# Identification of a crystal with a target elastic constant C13 among crystals that contain mercury

Calculations with MACE-MPA-0 in MACE 0.3.16 are used to search 13 crystals that contain mercury for one with an elastic constant C13 of 29.8 GPa, within 1.0 GPa. Only one candidate is calculated at a time. Earlier calculations give the volume per atom of the candidates, which is tabulated below.

```
candidate,structure,volume per atom (Å³)
MgHgSe2,P3m1,29.1
CdHgSeS,P3m1,28.6
Zn3HgTe2SeS,P3m1,27.5
Mg2Hg2SeS3,R3m,26.1
AlCu5Hg2,I4/mmm,14.7
CeIn3Hg2Rh,P-4m2,24.1
MgHgO2,P3m1,15.0
MgHgS2,P3m1,25.1
Zn2HgS3,P6_3mc,22.3
HgSnS2,R-3m,23.0
Hg2SeS,R-3m,23.3
Zn2Hg2SeS3,R3m,24.4
Zn4Cd3HgSe8,R3m,26.9
```

For crystals that contain mercury, earlier results indicate that the elastic constant C13 is mostly lower where the volume per atom is larger. This trend is used in choosing the next candidate.

The first candidate is CeIn3Hg2Rh, and its elastic constant C13 is found to be 47.6 GPa. A value above the target calls for a crystal with a larger volume per atom. The choice falls on CdHgSeS (28.6 Å³), which yields 30.0 GPa. The target of 29.8 GPa is met by CdHgSeS, for which 30.0 GPa is obtained. In all, two runs were needed.